The bulk modulus of Al5Ga3Sb8 (Cm) as a function of share of Sb replaced by As

I now ask what share of Sb replaced by As brings the bulk modulus of Al5Ga3Sb8 (Cm) to 54.6 GPa, allowing a tolerance of 0.7 GPa. To find out, I carried out a series of PET-OMat-S+D3(BJ) calculations in UPET 0.3.1. Calculations are available only at the following settings: 0, 12.5, 62.5 and 75 %.

I started the search at 0 %, where the value comes out as 51.3 GPa.

I began at one end of the range of settings, and the result there was too low. All remaining candidates lie on the opposite side, so the second run uses 12.5 %. It gives 54.3 GPa. With this result inside the tolerance, no further runs are needed. The search took two runs.